### A target minimum direct gap among crystals that contain tungsten

We ask which of 14 crystals that contain tungsten has a minimum direct gap of 3.20 eV, within 0.10 eV. We compute the minimum direct gap for one candidate at a time with PBEsol in VASP. Before computing these properties, we relaxed each structure with PBE. The mean atomic mass is already known for every candidate, as listed below.

| candidate | structure | mean atomic mass (u) |
|---|---|---|
| ZnWO4 | P2/c | 52 |
| ZrWO5 | I4mm | 51 |
| Rb2WO4 | spinel | 60 |
| Y6WO12 | R-3 | 48 |
| WO3 | ReO3 type | 58 |
| WSiGeO6 | P2 | 42 |
| Li2TiWO6 | R3 | 34 |
| Li2WO4 | spinel | 37 |
| Li2WSnO6 | R3 | 41 |
| WSnO5 | Pm | 55 |
| Sr2MgWO6 | Fm-3m | 48 |
| WO3 | P4/ncc | 58 |
| Mg2WGeO6 | R3 | 40 |
| HfWO5 | Pm | 63 |

In earlier results for crystals that contain tungsten, a higher mean atomic mass usually accompanies a smaller minimum direct gap. Candidates are chosen with this in mind.

1. We start with Sr2MgWO6, which gives 2.79 eV.
2. The result is too low. We therefore pick a crystal with a lower mean atomic mass: WSiGeO6, at 42 u. It gives 3.16 eV.

The search is complete after two runs, as this crystal meets the target within the tolerance.